## Crystals that contain rhodium: locating a crystal with a chosen longitudinal speed of sound

This search covers 13 crystals that contain rhodium. We seek a longitudinal speed of sound of 5.924 km/s within 0.100 km/s. Each candidate is calculated in turn with r2SCAN in the unnamed plane-wave code. For each candidate, the mean nearest-neighbour distance is known from earlier calculations. The values are as follows.

```
candidate              mean nearest-neighbour distance (Å)
TiAl2Rh (P3m1)                                      2.6285
LiRhO2 (R-3m)                                       2.0872
Pt5Rh3 (I4/mmm)                                     2.7485
TiTaAlRh (P4mm)                                     2.7359
AgRh2Ru (P3m1)                                      2.6460
AgRhIr2 (P3m1)                                      2.6873
RhRu (P4/mmm)                                       2.6668
Na2LiLu3Rh3Sb3 (Imm2)                               2.8466
Rh2O3 (R-3c)                                        2.0347
LaGa3Rh (I4mm)                                      2.6172
TaRhRu2 (P4/mmm)                                    2.7254
Al6Co2RhRu3 (Cmmm)                                  2.5188
Al2RhRu (Heusler)                                   2.5770
```

This trend holds for crystals that contain rhodium in earlier results: a larger mean nearest-neighbour distance mostly means a lower longitudinal speed of sound. It guides the next choice.

The first candidate is RhRu. Its longitudinal speed of sound comes out at 6.771 km/s.

This is too high, so a crystal with a larger mean nearest-neighbour distance is next: Na2LiLu3Rh3Sb3, with 2.8466 Å. It gives 4.208 km/s.

A straight line gives about 2.7262 Å for the mean nearest-neighbour distance. Among the remaining crystals, TaRhRu2 (2.7254 Å) is nearest. The result is 5.932 km/s.

The tolerance is met. The search is complete after three runs.